Matching a target minimum direct gap among crystals of space group I-4

Which of 10 crystals of space group I-4 has a minimum direct gap of 1.414 eV, within 0.080 eV? The minimum direct gap is calculated with HSE06 in VASP, one candidate at a time. Here are the formation energies of all candidates, taken from earlier calculations.

```
candidate    formation energy (eV/atom)
ZnCu2GeSe4                       -0.502
AlGaAg2S4                        -0.759
Cd2SiSnP4                        -0.201
MgAg2SiTe4                       -0.393
MgCu2GeSe4                       -0.625
LiGaHg2Te4                       -0.510
CuAgHgSiTe4                      -0.219
Al4SeC2S                         -0.609
MgHgGe2As4                       -0.200
SiGeO4                           -2.354
```

Among crystals of space group I-4, a higher formation energy has mostly gone with a smaller minimum direct gap in earlier results. The search uses this to pick candidates.

Candidate 1 is CuAgHgSiTe4. The calculation gives 0.713 eV.

That is below the target, so the next candidate has a lower formation energy: ZnCu2GeSe4, at -0.502 eV/atom. It gives 1.188 eV.

A straight line through the last two results puts the target at a formation energy of about -0.637 eV/atom. Of the crystals left, MgCu2GeSe4 comes nearest, at -0.625 eV/atom, and gives 1.423 eV.

MgCu2GeSe4 comes out at 1.423 eV, close enough to 1.414 eV. In total three runs were needed.